The question is simple to state: what biaxial strain in the (0001) plane gives Mg2Zn3S5 (R3m) a density of 3.165 g/cm³, to within 0.010 g/cm³? Calculations with PET-MAD-S 1.6+D3(BJ) in UPET provide the answer. I can only run the calculation at the following settings: -3, -1.5, 0, +1.5 and +3 %.

I start with a run at 0 % and obtain 3.286 g/cm³. My result is too high at this point. Since stretching a crystal usually lowers its density, the next setting should be +1.5 %. It gives 3.225 g/cm³. From the last two runs, a straight line suggests about +3.0 %. I take +3 %, the nearest available setting, which gives 3.164 g/cm³. This result lies within the tolerance of the target value, so no further run is needed.